The question is which thickness of a film with (10-10) faces gives PtTe2 (CdI2 type) a mean nearest-neighbour distance of 2.614 Å, with a tolerance of 0.002 Å. PBEsol calculations in GPAW 26.7.0 settle it. The available settings are 3.5, 7, 10.5 and 14 Å. No other setting can be run.

The first run, at 7 Å, gives 2.631 Å.

That lies above the target. To find the direction, a second run is made at 3.5 Å, and it gives 2.614 Å. Since the result is within the tolerance, the search ends.